A target band gap among crystals that contain aluminium

We screen 12 crystals that contain aluminium for a band gap of 0.62 eV, with a tolerance of 0.10 eV. Each calculation uses PBE in VASP 6.6.1 and treats a single candidate.

The table gives the mean nearest-neighbour distance of the candidates, taken from earlier calculations.

| candidate | mean nearest-neighbour distance (Å) |
|---|---|
| Al2GaSbN2 (P2_1) | 2.066 |
| Al3Ga2As2P3 (R3m) | 2.407 |
| Al3GaP2N2 (Cmc2_1) | 2.049 |
| NbAlMo2 (Heusler) | 2.754 |
| TiAl2Rh (R-3m) | 2.652 |
| KZr2AlO6 (Amm2) | 1.978 |
| AlIn3Sb3As (Pmm2) | 2.748 |
| Al4B4As3N5 (P3m1) | 1.814 |
| Sc2AlInN4 (Cmmm) | 2.184 |
| ScAl5WO12 (P1) | 1.890 |
| AlGa4SbP4 (Cm) | 2.410 |
| AlHO2 (Pmn2_1) | 1.369 |

Among crystals that contain aluminium, those with a larger mean nearest-neighbour distance mostly have a smaller band gap, according to earlier results. The search uses this trend.

Our first candidate, AlIn3Sb3As, yields 0.00 eV.

Since the value is below the target, we try TiAl2Rh, with a smaller mean nearest-neighbour distance of 2.652 Å. This gives 0.00 eV.

The result is too low. We therefore pick a crystal with a smaller mean nearest-neighbour distance: AlGa4SbP4, at 2.410 Å. It gives 0.61 eV.

The target, 0.62 eV, is thus met by this crystal. In total the search took three runs.